**Density of W3MoS8 (Imm2) as a function of biaxial strain in the (010) plane**

Problem: find the biaxial strain in the (010) plane for which the density of W3MoS8 (Imm2) equals 7.56 g/cm³ within a tolerance of 0.02 g/cm³. Calculations use SevenNet-0+D3(BJ) in SevenNet. Consider only -3, -2, -1 and 0 %, since runs at any other setting are not possible here.

The run at 0 % returns 7.24 g/cm³. With the value too low, the next setting is chosen on the side indicated by the fact that stretching a crystal usually lowers its density. This is −2 %, and the result is 7.47 g/cm³.

From the last two runs, a linear estimate gives −2.8 %. The run at the nearest setting, −3 %, yields 7.57 g/cm³. The value is accepted. In total, three runs were made.